The maximum zone-centre phonon frequency without LO shift of ZrO2 (fluorite) as a function of pressure

For ZrO2 (fluorite), the pressure is sought at which the maximum zone-centre phonon frequency without LO shift equals 725 cm⁻¹ within a tolerance of 1 cm⁻¹. The maximum zone-centre phonon frequency without LO shift is calculated with rigid-ion Morse using LAMMPS 22 Jul 2025. Calculations are available only at 0, 1.5, 3 and 6 GPa.

At 0 GPa, the starting point, the calculation gives 714 cm⁻¹. A value that is too low at the very edge of the range leaves only one direction open. Accordingly, 3 GPa is tried next, with a result of 725 cm⁻¹. The result meets the target of 725 cm⁻¹ within the tolerance, so the search stops after two runs.